At which biaxial strain in the (001) plane does the mean nearest-neighbour distance of Hf2VN3 (P2/m) reach 2.181 Å, within 0.001 Å? Calculations with MACE-MPA-0 in MACE 0.3.16 answer this. Runs are possible only at -2.4, -1.2, 0, +1.2 and +2.4 %.

The first run, at 0 %, gives 2.186 Å. It is known that stretching a crystal usually moves its atoms apart. As the value so far is too high, -2.4 % is chosen next and yields 2.175 Å.

From a straight line through the last two results, the target lies near -1.1 %. At -1.2 %, the closest available setting, the result is 2.181 Å. Result at -1.2 %: 2.181 Å. This meets the target, and the search ends after three runs.